This section determines the pressure required for TaCu3As2I2 (Cmm2) to reach a lattice parameter c of 5.65 Å within 0.01 Å. All runs were performed in GPAW 26.7.0 at the PBEsol level. Runs can be carried out at 0, 1.5, 3 and 6 GPa and at no other settings.

Starting at 0 GPa gave 5.83 Å.
As the result is too high and pressure usually shortens the lattice parameters, the search was moved accordingly. With 3 GPa, 5.65 Å was obtained.
The required value of 5.65 Å is reproduced within the tolerance. No further settings were tried.